## Locating the strain along [0001] under uniaxial stress at which GaIn5N6 (P3m1) reaches a set transverse strain

The task is to find the strain along [0001] under uniaxial stress that puts the transverse strain of GaIn5N6 (P3m1) at -0.62 %, with a tolerance of 0.07 %. We calculate with PBEsol, using VASP. The available settings are -2.4, -1.2, +1.2 and +2.4 %. There are no runs at any other setting.

The first calculation, at -2.4 %, yields 0.71 %. Current value: too high. The physics says that a crystal that is stretched in one direction usually shrinks across it, so the next setting is -1.2 %, and it yields 0.34 %. A straight line through the last two runs reaches the target at about +1.9 %. The nearest available setting is +2.4 %, which gives -0.63 %. That meets the target of -0.62 % within the tolerance, which ends the search.